## Screening crystals of space group P31m by Debye temperature

We are looking for a crystal among 14 crystals of space group P31m whose Debye temperature is 337 K, give or take 20 K. Each candidate is calculated separately with MACE-MPA-0 in MACE 0.3.16. For each candidate, the mean nearest-neighbour distance is known from previous calculations:

| candidate | mean nearest-neighbour distance (Å) |
|---|---|
| Zn6Cd6TeSe2S9 | 2.439 |
| MgZn3Cd2O6 | 2.022 |
| MgZn2Cd3O6 | 2.048 |
| Al3Ga2InAs6 | 2.498 |
| Zn6Te5S | 2.552 |
| Al3Ga2InN6 | 1.935 |
| MgZn3Cd2S6 | 2.402 |
| Sc2AlGa3N6 | 1.957 |
| Zn2Be3CdTe3Se3 | 2.391 |
| Eu3Zn6AsP5 | 2.567 |
| Mg6Te5Se | 2.727 |
| Mg3Si2GeP3N3 | 1.955 |
| B6P5N | 1.843 |
| Pt6Si2Ge | 2.446 |

For crystals of space group P31m, earlier results suggest that the mean nearest-neighbour distance and the Debye temperature move in opposite directions: a larger mean nearest-neighbour distance mostly means a lower Debye temperature. The choice of candidate follows this rule.

The search begins with Mg6Te5Se. Its Debye temperature is 198 K. We are below the target. The next crystal, Al3Ga2InAs6, has a smaller mean nearest-neighbour distance (2.498 Å) and gives 298 K. Fitting a straight line to the last two results gives a mean nearest-neighbour distance of about 2.409 Å. The best match left is MgZn3Cd2S6 (2.402 Å), which comes out at 285 K. The result for MgZn3Cd2S6 breaks the rule of thumb, a reminder that the mean nearest-neighbour distance is not the only factor. The search continues. Since the result is too low, the next candidate should have a smaller mean nearest-neighbour distance. We take Zn2Be3CdTe3Se3 (2.391 Å) and get 272 K. The result for Zn2Be3CdTe3Se3 breaks the rule of thumb, a reminder that the mean nearest-neighbour distance is not the only factor. The search continues. To bring the result up, we choose MgZn2Cd3O6, whose mean nearest-neighbour distance of 2.048 Å is smaller. Its result is 306 K. That is too low, so we move to a crystal with a smaller mean nearest-neighbour distance: MgZn3Cd2O6, at 2.022 Å. It gives 327 K. This crystal meets the target of 337 K within the tolerance, so we stop after six runs.